**Screening crystals that contain gallium by extinction coefficient at 589 nm**

Which of 9 crystals that contain gallium gives an extinction coefficient at 589 nm of 0.169? We accept results within 0.030. Calculations use PBEsol in VASP 6.6.1, one candidate at a time. For each candidate, the band gap is known from earlier calculations. The table lists these values.

```
candidate,structure,band gap (eV)
GaInCuO4,R3m,0.0
Sc3Ga5N8,I-4m2,2.1
GaIn3S6,P1,1.1
Li2AlGaSe4,I-4,2.5
Sc3GaN4,P-43m,1.9
GaInCu2S4,I-42m,0.3
Ga3InS6,P1,1.8
Al2Ga3InSb3As3,P1,0.0
NdGaO3,cubic perovskite,0.0
```

The choice is guided by earlier results for crystals that contain gallium. They show that a larger band gap mostly comes with a lower extinction coefficient at 589 nm.

The search begins with Li2AlGaSe4, which gives 0.000.

This is too low. So we pick a crystal with a smaller band gap: Sc3Ga5N8, at 2.1 eV. It gives 0.000.

The result is below the target. The next candidate should have a smaller band gap. We take Ga3InS6, whose band gap is 1.8 eV, and get 0.051.

A linear estimate from the last two points suggests a band gap near 1.1 eV. The closest remaining crystal is GaIn3S6, at 1.1 eV. The result is 0.179.

This is the crystal the search was after. It took four runs to find it.